**Finding the pressure that gives Cu6RhIr (P-6m2) the wanted lattice parameter a**

The question here is at which pressure the lattice parameter a of Cu6RhIr (P-6m2) reaches 5.158 Å, within 0.007 Å. We answer it with PBEsol calculations in GPAW. The available settings are 0, 4, 8 and 12 GPa, and no others can be run.

Starting at 0 GPa, we get 5.178 Å. We know that pressure usually shortens the lattice parameters. With the current value too high, that points toward 8 GPa, which comes out at 5.116 Å.

A linear estimate from the last two runs gives about 2.6 GPa. The nearest setting we can use is 4 GPa, and it gives 5.145 Å. Between the neighbouring settings 0 GPa and 4 GPa, the result passes 5.158 Å, but neither run is close enough to count. The best we have is 4 GPa, with 5.145 Å. If the result changed linearly between the two, the target would be reached at about 2.4 GPa.